**Finding the strain along [110] under uniaxial stress at which Ge (P4_32_12) reaches a target volume per atom**

I search for the strain along [110] under uniaxial stress that brings the volume per atom of Ge (P4_32_12) to 22.32 Å³ ± 0.01 Å³, calculating with GFN1-xTB in tblite. I can run calculations only at the following settings: -0.75, 0, +0.75 and +1.5 %.

Starting at +1.5 %, I get 22.51 Å³. So far the result is too high. Because stretching a crystal usually gives it more volume, the next run used 0 %. It gives 22.38 Å³. Drawing a straight line through the last two results puts the target near -0.69 %. At -0.75 %, the nearest setting, I obtain 22.32 Å³. That is within the tolerance, so the search ends here.